At which biaxial strain in the (010) plane does the volume per atom of ZrHfO4 (Pc) come to 12.04 Å³, to within 0.01 Å³? This question is addressed through SevenNet-l3i5 calculations carried out in SevenNet. Calculations can be carried out only at the following settings: -0.5, 0, +0.5 and +1 %.

The initial run was made at 0 % and produced 11.97 Å³.
Because stretching a crystal usually gives it more volume, a value that is too low indicates which side of the range to pursue. The run at +1 % was chosen on that basis and yields 12.10 Å³.
A straight line through the last two runs reaches the target at about +0.54 %. The nearest available setting is +0.5 %, which gave 12.04 Å³.
This lies within the tolerance of the target, and the search is concluded after three runs.